At which pressure does the density of Zr2SiGeO8 (R3m) come to 2.288 g/cm³, within 0.007 g/cm³? We answer this with PBE calculations in VASP. Runs are available at 0, 1.5, 3 and 6 GPa and at no other setting.

We start at 1.5 GPa and obtain 2.319 g/cm³.
It is known that pressure raises the density. As the present result is too high, the search continues with 0 GPa and finds 2.284 g/cm³.
The result lies within the tolerance, which ends the search after two runs.
From an interpolation between the runs, we estimate that 0.17 GPa gives exactly 2.288 g/cm³.